Matching a required lattice parameter a within a set of crystals of space group P-4m2

We now seek, among 11 crystals of space group P-4m2, a crystal with a lattice parameter a of 4.42 Å, allowing 0.02 Å. The lattice parameter a is obtained with Stillinger-Weber in LAMMPS 22 Jul 2025 for one candidate after another.

For every candidate the mean atomic mass is already known, and the table below lists it.

| candidate | mean atomic mass (u) |
|---|---|
| Zn3CdS4 | 55 |
| Hg6Te5S | 156 |
| ZnHg3Te4 | 147 |
| Hg2SeS | 128 |
| Cd2SeS | 84 |
| CdHgS2 | 94 |
| HgZnTe2 | 130 |
| Cd2TeS | 96 |
| Zn2SeS | 60 |
| Zn3CdSe4 | 78 |
| CdHg3Te4 | 153 |

Among crystals of space group P-4m2, a higher mean atomic mass has mostly gone together with a larger lattice parameter a in earlier results, and the search makes use of this. Starting with Zn3CdSe4, we find a lattice parameter a of 4.08 Å. The value falls short, so we pick HgZnTe2, whose mean atomic mass is higher at 130 u. It yields 4.42 Å. With this, the crystal that matches the target of 4.42 Å has been found.